# Search for a target band gap among crystals that contain germanium

Out of 13 crystals that contain germanium, I wanted one whose band gap came to 3.44 eV within 0.20 eV. I ran WC calculations in SIESTA, one candidate after another. The geometries came from an earlier relaxation with LDA.

The table below gives the known mean atomic mass of each candidate.

| candidate | structure | mean atomic mass (u) |
|---|---|---|
| Be2CdGe2 | P4/nmm | 55.14 |
| Ge3N4 | P31c | 39.13 |
| MgGeN2 | Pna2_1 | 31.24 |
| Be2Ge2Pb | P4/nmm | 74.10 |
| CaBe2Ge2 | P4/nmm | 40.67 |
| Li2Ge2O5 | Ccc2 | 26.57 |
| LiBe2Ge2 | P4/nmm | 34.04 |
| Li2SiGeO5 | Cc | 21.62 |
| SiGe3 | P6_3mc | 61.49 |
| Si3GeSnC3 | Pm | 38.95 |
| Li4SiGe3O10 | P1 | 24.10 |
| Li4Si3GeO10 | P1 | 19.15 |
| BeGeAs2 | R3m | 57.87 |

In earlier results for crystals that contain germanium, the band gap was mostly smaller when the mean atomic mass was higher, which I used to pick the next candidate.

I started with Li4SiGe3O10, which gave 3.83 eV. That was too high, so I took a crystal with a higher mean atomic mass next: Li2Ge2O5, with a mean atomic mass of 26.57 u. It gave 3.51 eV. That matched the target of 3.44 eV within the tolerance, which made this crystal the answer.